## Search over biaxial strain in the (001) plane for a prescribed density of Si (Ia-3)

This section describes a search for the biaxial strain in the (001) plane at which the calculated density of Si (Ia-3) equals 2.458 g/cm³ within 0.008 g/cm³. All runs used SCC-DFTB as implemented in DFTB+ 25.1. Runs are available at -1.5, 0, +1.5 and +3 % and at no other settings.

The initial setting of 0 % results in 2.519 g/cm³. The current value is too high. As stretching a crystal usually lowers its density, the appropriate next setting is +1.5 %, and this yields 2.464 g/cm³. This meets the target within the tolerance, and the search is therefore complete.